## Searching films with (110) faces that contain nitrogen for a target minimum direct gap

The question here is which of 10 films with (110) faces that contain nitrogen has a minimum direct gap of 0.33 eV, within 0.07 eV. We calculate the minimum direct gap one candidate at a time, with PBE in the unnamed plane-wave code.

Each candidate's mean nearest-neighbour distance is known from previous calculations and is listed below.

```
candidate     crystal structure                    film  mean nearest-neighbour distance (Å)
Sc4InN5(110)             I4/mmm                   6.8 Å                                2.209
Y2Sc3N5(110)             I4/mmm                   4.7 Å                                2.180
In2PN(110)                    –   8 Å, N at the surface                                2.287
B7P5N2(110)                   –  11 Å, N at the surface                                1.804
Al2PN(110)                    –   8 Å, N at the surface                                2.032
NaGe2N3(110)             Cmc2_1                  10.1 Å                                1.913
NbN(110)                 I4_1md                   9.3 Å                                2.156
Sc3InN4(110)             P4/mmm                   4.6 Å                                2.158
AlN(110)            zinc blende                  15.6 Å                                1.876
Sc2AlN3(110)             I4/mmm                   4.4 Å                                2.053
```

For films with (110) faces that contain nitrogen, earlier calculations suggest that as mean nearest-neighbour distance rises, minimum direct gap tends to fall. The choice of the next candidate follows this trend. Our first calculation is for B7P5N2(110), with a result of 0.85 eV. Above target. Going to a larger mean nearest-neighbour distance, we calculate NaGe2N3(110) (1.913 Å) and get 2.11 eV. With NaGe2N3(110), the result moved away from the target. The mean nearest-neighbour distance is a useful guide here, but not a complete one. We need to come down, so we try In2PN(110), whose mean nearest-neighbour distance of 2.287 Å is larger. The calculation gives 0.28 eV. The result lies within the tolerance, which makes this crystal the answer.